For Na5BrCl4 (R-3m), the aim is a mean nearest-neighbour distance of 2.822 Å within 0.002 Å, reached by varying the biaxial strain in the (0001) plane. The runs use PET-MAD-S 1.6+D3(BJ) in UPET 0.3.1. Calculations are available only at the settings -2.4, -1.2, 0, +1.2 and +2.4 %.

A first calculation at 0 % yields 2.798 Å.

Physical reasoning fixes the next step. The present value is too low, and stretching a crystal usually moves its atoms apart, so the search continues with +2.4 %, giving 2.821 Å.

This is within the tolerance, and the search ends after two runs.